Calculations with PBE+D3(BJ), carried out in GPAW, were used to determine the pressure at which the density of AuBiH4 (Cmmm) equals 9.951 g/cm³ within 0.040 g/cm³. The search is restricted to the computed settings, namely 0, 3, 4.5 and 6 GPa.

The search begins at 0 GPa, where the result is 8.973 g/cm³. As pressure raises the density, and the value obtained so far was too low, the search continued with 4.5 GPa. The result was 9.857 g/cm³.

The change was in the correct direction but too small, so the search continues to 6 GPa, which gives 10.049 g/cm³. The search ends without a match. Settings 4.5 GPa and 6 GPa are neighbours, and their results bracket 9.951 g/cm³, yet both fall outside the tolerance. Linear interpolation places the target at roughly 5.2 GPa. The nearest result is that of 4.5 GPa, namely 9.857 g/cm³.